**Mean nearest-neighbour distance of Sr2Sb2S3O2 (C2/m) as a function of biaxial strain in the (001) plane**

At which biaxial strain in the (001) plane does the mean nearest-neighbour distance of Sr2Sb2S3O2 (C2/m) come to 2.3594 Å, within 0.0020 Å? Calculations with MACE-MPA-0 in MACE give the answer. Calculations are available only at the following settings: -2.4, -1.2, 0, +1.2 and +2.4 %.

A first calculation at -2.4 % yields 2.3344 Å. We know that stretching a crystal usually moves its atoms apart. With the value too low, the next run uses 0 % and gives 2.3504 Å. A straight line through the last two runs reaches the target at about +1.3 %. The nearest setting available is +1.2 %, which gives 2.3583 Å. This is within the tolerance, so the search stops here.